The task is to find, among 13 crystals that contain zirconium, a crystal whose electronic permittivity is 6.073, to within 0.080. Each candidate is calculated in turn with PBEsol in the unnamed plane-wave code.

The following table shows the band gap of the candidates, as found in earlier calculations.

| candidate | structure | band gap (eV) |
|---|---|---|
| ZrHfSi3GeN8 | Pm | 2.19 |
| ZrSn2Pb3O9 | Pmm2 | 1.81 |
| Ba2ZrPbO6 | I4/m | 2.21 |
| ZrO2 | P4_2/mnm | 3.59 |
| ZrGeO4 | I4_1/a | 3.91 |
| Zr3N4 | I-43d | 1.46 |
| ZrSi5N8 | R-3m | 1.50 |
| Ba3Zr2TiO9 | P-3m1 | 2.56 |
| ZrGeO4 | Pmn2_1 | 1.97 |
| ZrGeO4 | I4_1/amd | 4.27 |
| Zr3Si3N8 | P-6 | 2.05 |
| Zr2HfSi3N8 | Pm | 2.00 |
| ZrHf2Si3N8 | P1 | 2.60 |

The choice is guided by earlier results for crystals that contain zirconium. In these, a larger band gap mostly comes with a lower electronic permittivity. The search starts with ZrSi5N8, which gives 6.544. Too high. Zr2HfSi3N8, with a larger band gap of 2.00 eV, comes next. It yields 6.323. Joining the last two results with a straight line points to a band gap near 2.57 eV. The closest remaining candidate is Ba3Zr2TiO9, at 2.56 eV, which yields 5.414. A linear estimate from the two most recent results suggests a band gap of roughly 2.15 eV. The closest candidate left is ZrHfSi3GeN8, at 2.19 eV, which yields 5.831. As the value falls short of the target, a crystal with a smaller band gap is chosen next. This is Zr3Si3N8, at 2.05 eV, and the result is 6.078. Since the result lies within the tolerance of the target, this is the crystal we were searching for.